Among 10 crystals of space group Pm that contain carbon, the one with a formation energy of 0.27 eV/atom, within 0.05 eV/atom, was sought by calculating one candidate after another with PBE in SIESTA. Earlier calculations give the volume per atom of every candidate, and these values are collected in the following table.

| candidate | volume per atom (Å³) |
|---|---|
| Si4Ge3C | 19.1 |
| Ti4AlSiC2 | 13.5 |
| Ti4Ge3C | 17.3 |
| Ti4GeSn2C | 19.3 |
| TaNb4C2N3 | 11.2 |
| Ge3Sn4C | 27.0 |
| Si4GeSn2C | 21.9 |
| LiAgCO3 | 12.2 |
| Nb3GeSnC3 | 17.6 |
| Ta4Ge3C | 16.6 |

Since earlier results for crystals of space group Pm that contain carbon mostly pair a larger volume per atom with a higher formation energy, candidates were chosen with this in mind.

For Ta4Ge3C, the first candidate, the calculated formation energy is 0.21 eV/atom.

The value is too low, which points to a crystal with a larger volume per atom, and Ti4Ge3C, whose volume per atom is 17.3 Å³, yields −0.23 eV/atom.

The value for Ti4Ge3C runs counter to the rule of thumb and moves away from the target, so the volume per atom alone does not settle the matter, and the search continues. As the result falls short of the target, Ti4GeSn2C, with a larger volume per atom of 19.3 Å³, is calculated next and gives −0.06 eV/atom.

A straight line through the last two results puts the target at a volume per atom of about 23.2 Å³. Of the candidates left, Si4GeSn2C comes nearest, at 21.9 Å³, and it gives 0.31 eV/atom.

This crystal meets the target within the tolerance and ends the search.